### Identification among crystals of two elements of a crystal with a given minimum direct gap

From a set of 8 crystals of two elements, a crystal with a minimum direct gap of 2.119 eV (tolerance 0.080 eV) is sought. The calculations are carried out with PBEsol0 in VASP 6.6.1, for one candidate at a time. Relaxation of the crystal structures had been carried out beforehand with LDA.

For all candidates, the mean atomic mass is available in advance, as shown below.

| candidate | structure | mean atomic mass (u) |
|---|---|---|
| InAs | wurtzite | 94.9 |
| ZnTe | wurtzite | 96.5 |
| MgTe | wurtzite | 76.0 |
| CdTe | wurtzite | 120.0 |
| AlAs | wurtzite | 51.0 |
| K2Te | antifluorite | 68.6 |
| PbTe | P6_3/mmc | 167.4 |
| K2O | antifluorite | 31.4 |

Earlier results for crystals of two elements show that those with a higher mean atomic mass mostly have a smaller minimum direct gap. This trend guides the choice of the next candidate.

The initial calculation, for MgTe, returns 3.990 eV.

Too high, so CdTe is tried next, with a higher mean atomic mass of 120.0 u. Its result is 2.255 eV.

With the value too high, PbTe is chosen next for its higher mean atomic mass of 167.4 u. The calculation returns 2.091 eV.

The deviation from the target is within the tolerance, which identifies this crystal as the one sought.